For NaLiB2O4 (I-4), we vary the pressure until the lattice parameter a matches 4.406 Å to within 0.002 Å, calculated with PET-MAD-S 1.6 in UPET. Only the settings 0, 1.5, 3, 4.5 and 6 GPa are admissible for the calculations.

The first run, at 0 GPa, gives 4.437 Å.

The value obtained so far is too high. It is known that pressure usually shortens the lattice parameters, so the search moves to 1.5 GPa and obtains 4.426 Å.

Drawing a straight line through the last two results points to about 4.2 GPa. The run at 4.5 GPa, closest to this, gives 4.406 Å.

This lies within the tolerance, and the search ends after three runs.